**Screening crystals of space group I-42m for a target maximum atomic spin moment**

Among 13 crystals of space group I-42m, a crystal with a maximum atomic spin moment of 0.673 μB, within 0.080 μB, was sought. Candidates were calculated one after another with PBEsol in Quantum ESPRESSO.

Values of the mean nearest-neighbour distance for all candidates came from earlier calculations and are shown below.

| candidate | mean nearest-neighbour distance (Å) |
|---|---|
| CoCu2SnSe4 | 2.3695 |
| La4Mn3FeSi4 | 2.5712 |
| TiCoCu2Se4 | 2.3569 |
| MnFeCo6Ni6Pt2 | 2.4770 |
| CaRu2PbO6 | 2.0695 |
| Fe2Co6Ni6PdPt | 2.4653 |
| BaRu2PbO6 | 2.1186 |
| Cu2HgSnO4 | 2.0563 |
| CoCu2PbSe4 | 2.3718 |
| CoCu2SiS4 | 2.1936 |
| FeCu2GeS4 | 2.2554 |
| SrRu2PbO6 | 2.0899 |
| HfCoCu2Se4 | 2.3822 |

Previous results for crystals of space group I-42m indicated that the mean nearest-neighbour distance and the maximum atomic spin moment mostly rose together, with a larger mean nearest-neighbour distance usually meaning a larger maximum atomic spin moment. This informed the selection.

The first candidate was MnFeCo6Ni6Pt2, whose maximum atomic spin moment came out as 2.738 μB.

As the result lay above the target, Cu2HgSnO4 was taken next for its smaller mean nearest-neighbour distance of 2.0563 Å, and it gave 0.132 μB.

A straight line through the last two results placed the target at a mean nearest-neighbour distance of about 2.1436 Å. Of the remaining candidates, BaRu2PbO6 came nearest, with 2.1186 Å, and gave 0.869 μB.

The last two results, joined by a straight line, pointed to a mean nearest-neighbour distance of about 2.1020 Å. The nearest remaining candidate, SrRu2PbO6 with 2.0899 Å, gave 0.809 μB.

To bring the value down, the search moved to a smaller mean nearest-neighbour distance: CaRu2PbO6, with 2.0695 Å, gave 0.694 μB.

This crystal therefore matched the target of 0.673 μB, and the search was complete after five runs.